# Matching a target band gap across crystals of space group Cm

Among 10 crystals of space group Cm, we look for a band gap of 1.31 eV, within 0.10 eV. One candidate at a time, LDA calculations in SIESTA 5.4.2 give the band gap. We take the structures from an earlier relaxation with PBEsol.

The table lists the mean atomic mass of each candidate, which is already known.

| candidate | mean atomic mass (u) |
|---|---|
| ZnCd3Se2S2 | 78 |
| GaIn3N4 | 59 |
| Zr2NbCN2 | 53 |
| ScAl2InO6 | 31 |
| ZnCd2HgSe4 | 101 |
| ZnCd2HgTe4 | 125 |
| BaSr3Sn2O8 | 55 |
| Co2SbAs | 79 |
| Ga2InBN4 | 40 |
| ZnCd2HgS4 | 77 |

Among crystals of space group Cm, a higher mean atomic mass mostly goes with a smaller band gap, according to earlier results. This guides which candidate we try.

First comes Co2SbAs, with a result of 0.00 eV.

Since the value is too low, we try Zr2NbCN2, which has a lower mean atomic mass (53 u). It gives 0.00 eV.

We need a higher result, so we take ScAl2InO6, with a lower mean atomic mass of 31 u. The calculation gives 3.32 eV.

Fitting a straight line to the last two results gives about 44 u for the mean atomic mass. The closest candidate left is Ga2InBN4 (40 u), which yields 1.26 eV.

This crystal meets the target of 1.31 eV, so the search ends after four runs.